### Finding the pressure at which TaC (rock salt) attains a chosen elastic constant C11

Using PBEsol in Quantum ESPRESSO, I searched for the pressure at which the calculated elastic constant C11 of TaC (rock salt) equals 847.0 GPa to within 4.0 GPa. Calculations can be carried out only at the following settings: 0, 2, 4, 6 and 8 GPa.

I started the search at 0 GPa, which gave 774.2 GPa. My first run, at an end of the range of settings, fell short of the target. With every remaining setting on one side of it, I continued with 4 GPa and obtained 812.3 GPa. The last two runs, joined by a straight line, point to about 7.6 GPa. At 8 GPa, the closest available setting, I obtained 849.8 GPa. The result agrees with the target within the tolerance, and the search was complete after three runs.